Screening of films with (001) faces for a chosen ionisation energy

Here the question is which of 11 films with (001) faces reaches an ionisation energy of 8.00 eV within 0.20 eV, answered by calculating one candidate at a time with PBE0@PBE in GPAW. Before these calculations, the structures had been relaxed with r2SCAN.

Each candidate's band gap has been obtained in earlier calculations. The values are summarised in the following table.

```
candidate      crystal structure    film  band gap (eV)
NaIO4(001)                I4_1/a   8.8 Å            5.2
HfMoN2O2(001)               C2/m  13.0 Å            3.2
TaNO(001)                 P2_1/c  10.3 Å            3.8
AlGaInN3(001)               P2_1   9.8 Å            3.5
YNbO4(001)                  P2/c  10.5 Å            6.3
HfO2(001)                   Pbca  10.1 Å            6.2
MgO(001)               rock salt  12.6 Å            5.9
PbSe(001)              rock salt  15.4 Å            1.7
Li4HN(001)                I4_1/a   4.9 Å            2.7
MgGeO2(001)                 Pnma  15.1 Å            3.0
AgCl(001)              rock salt  10.9 Å            3.4
```

Earlier results for films with (001) faces show that those with a larger band gap mostly have a higher ionisation energy. This trend guided the choice of candidates.

For AlGaInN3(001), the first candidate, the result is 7.30 eV. Below target. Next is TaNO(001), chosen for its larger band gap (3.8 eV), with the result 8.03 eV. This matches 8.00 eV within the tolerance, and the search ends with this crystal.